This section reports on a search for the pressure at which Al3Cu2Rh (Fmm2) attains a lattice parameter a of 4.616 Å, with a tolerance of 0.005 Å. All runs use r2SCAN in VASP 6.6.1. The runs are restricted to 0, 2.5, 5 and 10 GPa, and no other settings are available.

The initial run was made at 0 GPa and produced 4.681 Å.

It is established that pressure usually shortens the lattice parameters. Given that the value so far is too high, the next setting to examine is 2.5 GPa, and its result is 4.649 Å.

On a straight-line estimate through the last two results, the target lies at about 5.1 GPa. The next run was therefore made at 5 GPa, the nearest possible setting, and gave 4.618 Å.

This lies within the tolerance of the target, and the search is concluded after three runs.